Among 8 crystals that contain zinc, one was sought whose minimum direct gap came to 0.874 eV, to within 0.070 eV. The candidates were calculated one by one with HSE06@PBE, using GPAW. Relaxation of the crystal structures had been carried out earlier, with PBE. For every candidate, the mean atomic mass had been known beforehand. The values are given below.

| candidate | structure | mean atomic mass (u) |
|---|---|---|
| ZnSn2O5 | Cmcm | 48 |
| Zn4Te2SeS | P3m1 | 78 |
| Zn6Te2SeS3 | P3m1 | 69 |
| ZnGeO2 | Cmc2_1 | 43 |
| ZnO | P6_422 | 41 |
| Zn2HgTe2Se | I-4m2 | 111 |
| ZrZnTl2S4 | C2/m | 87 |
| Zn2CdS3 | Imm2 | 57 |

The selection was guided by earlier results for crystals that contain zinc, in which the minimum direct gap was mostly smaller where the mean atomic mass was higher.

For ZnSn2O5, the first candidate, the minimum direct gap was 2.709 eV. Too high a value led to Zn2HgTe2Se, whose mean atomic mass of 111 u was higher. The calculation gave 0.834 eV. The crystal examined last was accordingly the one being looked for.